At which strain along [1-100] under uniaxial stress does the uniaxial stress of GaInSb2 (P3m1) reach -0.63 GPa, within 0.10 GPa? Calculations with PET-MAD-S 1.6+D3(BJ) in UPET 0.3.1 can answer this. Runs were possible at a fixed set of settings only. These were -2, -1, +1 and +2 %.

At +2 %, the calculation gives 1.33 GPa. It is known that more stretching needs more tensile stress. With the value too high, the search turns to +1 %. The result there is 0.67 GPa. A straight line through the last two runs hits the target at about -1.0 %. The nearest available setting is -1 %. It gives -0.66 GPa. That is within the tolerance, and the search ends.